MgAl2SiO6 (P-3m1): which biaxial strain in the (0001) plane gives a density of 3.20 g/cm³, to within 0.01 g/cm³? Calculations with PBE+D3(BJ) in ABINIT 10.8.3 should answer this. Only -3, -1.5, 0, +1.5 and +3 % can be run, and nothing else is available.

Began at 0 % and got 3.31 g/cm³.
+1.5 % next, because the value is too high and stretching a crystal usually lowers its density. Result: 3.25 g/cm³.
From a linear estimate the target lies at about +2.7 %. The run at +3 %, as near as is available, gives 3.20 g/cm³.
This is close enough to 3.20 g/cm³, so the search ends here, after three runs.

All runs described above are listed below in the order in which they were made.

| strain (%) | density (g/cm³) |
|---|---|
| 0 | 3.31 |
| 1.5 | 3.25 |
| 3 | 3.20 |